**Which share of P replaced by N brings the volume per atom of AlGa5As3P3 (Pm) to a set value?**

You vary the share of P replaced by N for AlGa5As3P3 (Pm) until its volume per atom comes to 19.7 Å³ within 0.3 Å³. The calculations run in the unnamed code with PBEsol. For this task, you pick your runs from 0, 33.3, 66.7 and 100 % and from nothing else.

The search begins at 0 %, which gives 21.4 Å³. The first value is too high, and the setting behind it already lies at the edge of the range. The remaining candidates all lie on one side, and 66.7 % comes next. It yields 18.0 Å³. A straight line through the two latest points meets the target at roughly 33 %. At 33.3 %, the nearest setting, the result is 19.7 Å³. The value is within the tolerance, and the search ends after three runs.